Volume per atom of HfSn3S8 (C2/m) as a function of biaxial strain in the (100) plane

The question here is at which biaxial strain in the (100) plane the volume per atom of HfSn3S8 (C2/m) reaches 23.20 Å³, within 0.02 Å³. We answer it with calculations using r2SCAN+D3(BJ) in VASP 6.6.1. Results can be looked up for the settings 0, +0.5, +1 and +1.5 %, but not for any intermediate setting.

At 0 %, the first run gives 22.91 Å³. We know that stretching a crystal usually gives it more volume. With the value too low, the next run uses +0.5 % and gives 23.06 Å³. Drawing a straight line through the last two results, we expect the target at about +0.97 %. The run at +1 %, the nearest setting we can use, gives 23.20 Å³. The result lies within the tolerance, and no further runs are needed.